# Setting the density of B7PN6 (I-4m2) by means of biaxial strain in the (001) plane

At which biaxial strain in the (001) plane does the density of B7PN6 (I-4m2) come to 3.379 g/cm³, within 0.005 g/cm³? The search answers this with PBEsol calculations in Quantum ESPRESSO. Calculations are available only at 0, +0.75, +1.5 and +2.25 %.

The first run is at 0 %. It gives 3.450 g/cm³.

A result that is too high calls for a change of setting. The change is chosen because stretching a crystal usually lowers its density. +0.75 % is taken next. It yields 3.417 g/cm³.

By a straight line through the last two results, the target lies at about +1.61 %. Of the available settings, +1.5 % is nearest. It yields 3.380 g/cm³.

The target of 3.379 g/cm³ is reached within the tolerance. The search ends after three runs.